Our task is to find, among 8 crystals of space group I4_1/a, a crystal with a minimum direct gap of 3.37 eV, within 0.09 eV. Each candidate is calculated in turn with PBEsol, using Quantum ESPRESSO. From earlier calculations we already know the formation energy of each candidate, as listed in the following table.

| candidate | formation energy (eV/atom) |
|---|---|
| LaAsO4 | -2.43 |
| BiVO4 | -2.02 |
| Li2Si2O5 | -2.61 |
| ZrHfO4 | -3.57 |
| K2Si2O5 | -2.60 |
| TiGeO4 | -2.36 |
| Na2Si2O5 | -2.52 |
| SrWSe4 | -0.69 |

Within crystals of space group I4_1/a, earlier results show that a smaller minimum direct gap is mostly found together with a higher formation energy, and we let this guide the choice. Beginning with TiGeO4, we find a minimum direct gap of 2.68 eV. Since the value is too low, the search turns to a lower formation energy, choosing K2Si2O5 (-2.60 eV/atom). It gives 4.50 eV. A straight line through the last two results puts the target at a formation energy of about -2.45 eV/atom. Of the crystals left, LaAsO4 comes nearest, with -2.43 eV/atom, and it gives 4.12 eV. At this point the search can go no further. The rule we have followed, together with what the calculations have shown, puts the formation energy of the wanted crystal somewhere between -2.43 eV/atom and -2.36 eV/atom, yet none of the remaining candidates lies there. Of everything computed in the three runs, the value for TiGeO4 came closest, at 2.68 eV.